Search over pressure for a target lattice parameter c in MgCdSn2O6 (R3)

Using SevenNet with SevenNet-l3i5, we look for the pressure at which the lattice parameter c of MgCdSn2O6 (R3) comes to 14.36 Å, to within 0.03 Å. Runs are possible only at 0, 2.5, 5 and 10 GPa.

Starting at 0 GPa yields 14.66 Å.

So far the result is too high. Because pressure usually shortens the lattice parameters, the search turns to 2.5 GPa. The run there gives 14.52 Å.

By a linear estimate, the target lies at about 5.4 GPa. Running at the nearest setting, 5 GPa, yields 14.38 Å.

This falls within the tolerance, so the search for 14.36 Å ends with three runs.